For Nb3MoS8 (Pmm2), the strain along [001] under uniaxial stress is sought at which the volume per atom equals 18.44 Å³ within a tolerance of 0.02 Å³. The volume per atom is calculated with vdW-DF-C09 using SIESTA 5.4.2. Calculations are available only at -1, 0, +1 and +2 %.

Initially, a run is made at 0 %. It returns 18.48 Å³. Because stretching a crystal usually gives it more volume, a value that is too high points to -1 % as the next setting. This run gives 18.38 Å³. The search ends without a setting that satisfies the tolerance. Settings -1 % and 0 % are neighbours, and the target of 18.44 Å³ lies between their results. Of these, 0 % comes closest, at 18.48 Å³. Interpolating linearly, the target would be reached near -0.4 %.